Finding the biaxial strain in the (11-20) plane that gives GeSn4C3 (P3m1) the wanted mean nearest-neighbour distance

Let's find which biaxial strain in the (11-20) plane brings the mean nearest-neighbour distance of GeSn4C3 (P3m1) to 2.2555 Å, within 0.0020 Å. The calculations use PBEsol in GPAW. Runs exist for -1.5, -0.75, 0, +0.75 and +1.5 %. Those are the only settings we can pick from.

The first run, at 0 %, gives 2.2399 Å. The value so far is too low. We know that stretching a crystal usually moves its atoms apart, so the next setting should lie on the side that corrects this. That points to +0.75 %, which gives 2.2476 Å.

Using a straight line through the two latest runs, we'd expect the target at about +1.52 %. We run the nearest setting, +1.5 %, and get 2.2558 Å. This result is within the tolerance, which ends the search.